Target longitudinal speed of sound among crystals that contain bismuth

One candidate at a time, MACE-MPA-0 calculations in MACE 0.3.16 give the longitudinal speed of sound of 10 crystals that contain bismuth, until one reaches 2.77 km/s within 0.09 km/s. Earlier calculations provide the mean nearest-neighbour distances below for the candidates.

| candidate | structure | mean nearest-neighbour distance (Å) |
|---|---|---|
| PbBiO2 | P6_3/mmc | 2.34 |
| CsBiO2 | R-3m | 2.63 |
| GeSnBi4Te8 | C2/m | 3.04 |
| Al2BiAs | P-4m2 | 2.58 |
| AlIn2Bi3 | P3m1 | 2.86 |
| LaIn2BiO6 | P-3m1 | 2.20 |
| SnPbBiSbCl2O4 | Amm2 | 2.41 |
| CsBi2 | cubic Laves | 3.66 |
| LaRuBi2O6 | R3 | 2.17 |
| NiSiBi2O6 | R3 | 1.96 |

For crystals that contain bismuth, earlier results show that a larger mean nearest-neighbour distance mostly goes with a lower longitudinal speed of sound, and the choice of candidates follows this.

The first candidate is CsBiO2, with a longitudinal speed of sound of 3.67 km/s.

The result is too high. Next is GeSnBi4Te8, whose mean nearest-neighbour distance is larger (3.04 Å), giving 2.55 km/s.

The last two results, joined by a straight line, point to a mean nearest-neighbour distance of about 2.96 Å. The nearest candidate left is AlIn2Bi3 (2.86 Å), which gives 2.72 km/s.

This is within tolerance of the target, 2.77 km/s, so this crystal is the one sought. The search took three runs.